At which biaxial strain in the (001) plane does the minimum direct gap of KMgF3 (cubic perovskite) come to 11.376 eV, within a tolerance of 0.020 eV? Calculations with G0W0@PBE, carried out in VASP 6.6.1, are used to answer this. The crystal structures used in these calculations had previously been relaxed with PBE. Runs were possible at 0, +1.2, +2.4 and +3.6 % only, and the discussion below is confined to these settings.

At +2.4 %, the initial calculation yields a value of 11.130 eV.

The value lies below the target. To establish the direction of the dependence, the calculation is repeated at 0 %, where the result is 11.384 eV.

This lies within the tolerance, and the search therefore ends after two runs.

Interpolation between the calculated points indicates that exactly 11.376 eV would correspond to a setting of about +0.08 %.